## Pressure as a handle on the minimum direct gap of NaCNO (R3m)

Task: find the pressure at which the minimum direct gap of NaCNO (R3m) reaches 8.33 eV, within 0.01 eV. Each trial is a GLLB-SC calculation in GPAW. The crystal structures were relaxed beforehand with r2SCAN, a different method from the one used for these values. Runs can only be set up at the following settings: 0, 2, 4 and 8 GPa.

The first run, at 0 GPa, gives 8.39 eV. Since the starting setting was an extreme one and its result came out too high, the search can only move in one direction. Trying 4 GPa gives 8.29 eV. A straight line through the last two runs reaches the target at about 2.4 GPa. The nearest available setting is 2 GPa, which gives 8.33 eV. That is close enough to 8.33 eV to lie within the tolerance, so the search stops after three runs.

For reference, here are the runs just described, listed in the order in which they were done.

```
pressure (GPa)  minimum direct gap (eV)
0                                  8.39
4                                  8.29
2                                  8.33
```